Among 11 crystals that contain aluminium, I looked for one with an effective hole mass of 0.476 mₑ within 0.040 mₑ, calculating the effective hole mass with r2SCAN in GPAW for one candidate at a time.

The following table gives the previously calculated band gap for each candidate.

\begin{tabular}{lr}
\hline
candidate & band gap (eV) \\
\hline
YAl3InN5 (Imm2) & 1.897 \\
AlGa4Sb5 (Imm2) & 0.708 \\
Al2GaBAs4 (Cm) & 0.549 \\
Al4SbAsP2 (P-42m) & 0.948 \\
ScAlCdTe4 (I-4) & 1.515 \\
Sc3AlInN5 (Imm2) & 1.267 \\
AlGa2AsP2 (I-4m2) & 1.825 \\
AlCdS2Cl (P2/m) & 1.798 \\
AlB3N4 (P-4m2) & 3.952 \\
ScTa2AlO8 (P2) & 4.062 \\
Al2Ga2InSb5 (Cm) & 0.857 \\
\hline
\end{tabular}

Earlier results for crystals that contain aluminium show that those with a larger band gap mostly have a larger effective hole mass. I used this trend to guide the choice of candidates. My first calculation was for AlGa4Sb5, giving 0.093 mₑ. With the result too low, I selected ScAlCdTe4, which has a larger band gap of 1.515 eV. It yielded 1.113 mₑ. A straight line through the last two results puts the target at a band gap of about 1.011 eV. Of the remaining candidates, Al4SbAsP2 comes closest, at 0.948 eV, and it gave 0.283 mₑ. Drawing a straight line through the two most recent points, I expect the target at a band gap of roughly 1.080 eV. I therefore calculated Sc3AlInN5, whose band gap of 1.267 eV is the closest left, and obtained 0.498 mₑ. With 0.498 mₑ, Sc3AlInN5 lies within the tolerance of the target. The search took four runs.